Which of 10 crystals of four elements has a mean nearest-neighbour distance of 2.005 Å, within 0.020 Å? Candidates are calculated one at a time with MACE-MPA-0 in MACE 0.3.16. Known mean atomic mass for all candidates:

```json
[
  {"candidate": "BaCd2SbP", "structure": "P3m1", "mean atomic mass (u)": 103.0},
  {"candidate": "W2MoSi5Ge", "structure": "Cm", "mean atomic mass (u)": 75.2},
  {"candidate": "TiAg2PbO4", "structure": "I-4m2", "mean atomic mass (u)": 66.9},
  {"candidate": "La2TiPtS6", "structure": "Fm-3m", "mean atomic mass (u)": 71.3},
  {"candidate": "AgRuSO", "structure": "R3m", "mean atomic mass (u)": 64.2},
  {"candidate": "Ba2NbBiO6", "structure": "I4/m", "mean atomic mass (u)": 67.3},
  {"candidate": "BaSrBi2O6", "structure": "Cm", "mean atomic mass (u)": 73.9},
  {"candidate": "BaZrAl2O6", "structure": "Imm2", "mean atomic mass (u)": 37.9},
  {"candidate": "Al2Ga3Sb3As2", "structure": "Cm", "mean atomic mass (u)": 77.8},
  {"candidate": "LuYSe2F2", "structure": "R-3m", "mean atomic mass (u)": 76.6}
]
```

Within crystals of four elements, candidates with a higher mean atomic mass have mostly shown a larger mean nearest-neighbour distance in earlier results, which directs the selection.

La2TiPtS6 comes first and gives 2.572 Å. This is too high, so the next candidate has a lower mean atomic mass: BaZrAl2O6, with 37.9 u. It gives 2.007 Å. With this crystal the target 2.005 Å is met, and the search ends after two runs.